Finding the pressure that gives SrBiSbO6 (P312) the wanted mean nearest-neighbour distance

We look for the pressure that gives SrBiSbO6 (P312) a mean nearest-neighbour distance of 2.128 Å, within 0.004 Å. Each run is a PBE+D3 calculation in CP2K 2026.2. Only the settings 0, 5, 10, 15 and 20 GPa can be used for the runs.

Run 1 is at 20 GPa. We get 2.055 Å. So far the result is too low. We use a known fact here: pressure usually brings the atoms closer together. This points to 15 GPa, which gives 2.068 Å. The result moved toward the target but did not reach it. So we go on to 10 GPa and get 2.083 Å. A straight line through the last two runs reaches the target at about -5.0 GPa. The nearest available setting is 0 GPa. It gives 2.126 Å. At 0 GPa we get 2.126 Å. This meets the target of 2.128 Å. It took four runs.